# Density among crystals of space group Pn-3m

The question here is which of 13 crystals of space group Pn-3m reaches a density of 6.23 g/cm³, give or take 0.20 g/cm³. We calculated the density one candidate at a time, using PBE in VASP.

The table below lists the mean atomic mass of each candidate, which we already know.

<table>
<tr><th>candidate</th><th>mean atomic mass (u)</th></tr>
<tr><td>Nb2H</td><td>62.3</td></tr>
<tr><td>KI2</td><td>97.6</td></tr>
<tr><td>Pb2Se</td><td>164.5</td></tr>
<tr><td>Hg2Pb</td><td>202.8</td></tr>
<tr><td>MoSb2</td><td>113.2</td></tr>
<tr><td>B2Te</td><td>49.7</td></tr>
<tr><td>SiGe2</td><td>57.8</td></tr>
<tr><td>TaSi2</td><td>79.0</td></tr>
<tr><td>Ga2Cl3</td><td>49.2</td></tr>
<tr><td>GaC2</td><td>31.2</td></tr>
<tr><td>AlO2</td><td>19.7</td></tr>
<tr><td>Ag2Au</td><td>137.6</td></tr>
<tr><td>Y2N</td><td>63.9</td></tr>
</table>

For crystals of space group Pn-3m, a higher mean atomic mass usually goes along with a higher density, based on earlier results. This helped us choose the next candidate.

1. First we calculated KI2: 1.93 g/cm³.
2. The result is too low. Hg2Pb, with a mean atomic mass of 202.8 u, is a candidate with a higher mean atomic mass, and it gives 6.73 g/cm³.
3. This is too high, so next we tried a crystal with a lower mean atomic mass: Ag2Au, whose mean atomic mass is 137.6 u. It gives 6.33 g/cm³.

This matches 6.23 g/cm³ within the tolerance, so the search is over.